The 9 crystals that contain niobium considered here are calculated one at a time with r2SCAN in the unnamed code, until one gives a formation energy of −0.536 eV/atom within 0.100 eV/atom.

For each candidate, the mean nearest-neighbour distance has already been calculated. The values are as follows.

| candidate | structure | mean nearest-neighbour distance (Å) |
|---|---|---|
| ZrNbMo2N4 | P2/m | 2.1980 |
| Nb3Al3C5 | P6_3/mmc | 2.0896 |
| Nb4As3P | P1 | 2.5836 |
| Hf2TaNbC4 | Pmmm | 2.2119 |
| NbVO4 | Pmn2_1 | 1.9010 |
| NbGe2 | I4/mmm | 2.7700 |
| TiTa2NbN4 | R3m | 2.1632 |
| Nb2N3 | P-3m1 | 1.8559 |
| Li2TaNbO6 | R3 | 1.9244 |

For crystals that contain niobium, earlier calculations indicate that the formation energy is mostly higher where the mean nearest-neighbour distance is larger. The selection of candidates follows this trend.

The search begins with TiTa2NbN4, which gives −1.262 eV/atom.

With the result below the target, Hf2TaNbC4 follows, having a mean nearest-neighbour distance of 2.2119 Å, which is larger. Its result is 0.021 eV/atom.

The value lies above the target, so ZrNbMo2N4, whose mean nearest-neighbour distance of 2.1980 Å is smaller, is calculated next, giving −0.885 eV/atom.

The mean nearest-neighbour distance of the wanted crystal should lie between 2.1980 Å and 2.2119 Å, on the evidence of the results so far and the rule behind the search. No untried candidate is to be found there, so the search stopped after three runs. The nearest result was −0.885 eV/atom, for ZrNbMo2N4.